Finding a wanted formation energy among crystals that contain titanium

Among 10 crystals that contain titanium, I wanted to find one with a formation energy of -2.020 eV/atom, allowing 0.090 eV/atom. Rather than calculating all of them, I computed the formation energy with r2SCAN in VASP for one candidate after another. From earlier calculations, the mean nearest-neighbour distance of each candidate is already known. I list these values in the following table.

| candidate | structure | mean nearest-neighbour distance (Å) |
|---|---|---|
| TiPbS3 | cubic perovskite | 2.58 |
| Ti2Nb | Cmcm | 2.76 |
| Ti2TaRuO8 | Pmmm | 1.97 |
| Ti3MoSi4 | Pmm2 | 2.61 |
| TiNb2CN2 | P3m1 | 2.18 |
| TiTaCu6 | Pmm2 | 2.52 |
| HfTi2VSi4Ge4 | C222 | 2.56 |
| TiGe2O6 | C2 | 1.76 |
| Ti3TaSi4 | Pmmm | 2.60 |
| Ti5NbN6 | P-3m1 | 2.12 |

In earlier results for crystals that contain titanium, the mean nearest-neighbour distance and the formation energy have mostly risen together, a larger mean nearest-neighbour distance going with a higher formation energy. I follow this trend in picking the next candidate.

A first calculation, for Ti3MoSi4, gives -0.403 eV/atom. Since the value exceeds the target, the next candidate should have a smaller mean nearest-neighbour distance. I chose Ti5NbN6 (2.12 Å) and obtained -1.844 eV/atom. A linear estimate from the last two results places the target near a mean nearest-neighbour distance of 2.06 Å. The closest remaining candidate is Ti2TaRuO8 (1.97 Å), which gives -2.735 eV/atom. The search therefore ends without a match. Taken together with the rule I followed in choosing candidates, the results so far place the wanted crystal at a mean nearest-neighbour distance between 1.97 Å and 2.12 Å, yet none of the candidates I have not tried falls in that interval. The nearest result came from Ti5NbN6, at -1.844 eV/atom.